Among 15 crystals that contain oxygen, a crystal with a mean nearest-neighbour distance of 1.9440 Å, within 0.0200 Å, is sought. The candidates are calculated individually with AM05 in VASP 6.6.1. For all candidates, the mean atomic mass is available in advance, as follows.

| candidate | mean atomic mass (u) |
|---|---|
| BaSrHf2O6 (P4/mmm) | 67.79 |
| ZnAgAsO4 (I-4) | 44.60 |
| Ga2O3 (R-3) | 37.49 |
| Ba2TaBiO6 (C2/m) | 76.06 |
| Bi2SO2 (Pnnm) | 96.40 |
| PdIrO2 (R-3m) | 82.66 |
| Ta2Pb2O7 (Fd-3m) | 80.75 |
| Nb2MoO8 (Cmm2) | 37.25 |
| Li2TaNbO6 (R3) | 38.37 |
| Zn3GaInO6 (R3m) | 43.33 |
| BaZr2PbO6 (Pmm2) | 62.30 |
| CdSeO3 (Pnma) | 47.88 |
| ZrHf3O8 (P-42m) | 62.89 |
| Li2PbO3 (C2/c) | 44.85 |
| Mg2TiO4 (P4_122) | 22.92 |

Earlier results for crystals that contain oxygen show that those with a higher mean atomic mass mostly also have a larger mean nearest-neighbour distance. This relation guides the choice of the next candidate. The first candidate is BaSrHf2O6, with a mean nearest-neighbour distance of 2.2340 Å. The last value being too high, Mg2TiO4 follows, with a lower mean atomic mass of 22.92 u. It returns 1.9513 Å. This is the crystal that was sought, and the search ends here.